At which biaxial strain in the (001) plane does the mean nearest-neighbour distance of Sc2AlN3 (Immm) reach 2.093 Å, within 0.002 Å? Calculations with LDA in SIESTA are used to answer this question. Within this study, a crystal can be computed at -3, -1.5, 0, +1.5 and +3 % only.

At 0 %, the starting point, the calculation returns 2.112 Å. It is well established that stretching a crystal usually moves its atoms apart. As the current result was too high, the setting -3 % was the sensible next choice, and it returned 2.092 Å.

This meets the target within the tolerance, and two runs were needed in all. Interpolation suggests that the precise value of 2.093 Å lies at around -2.85 %.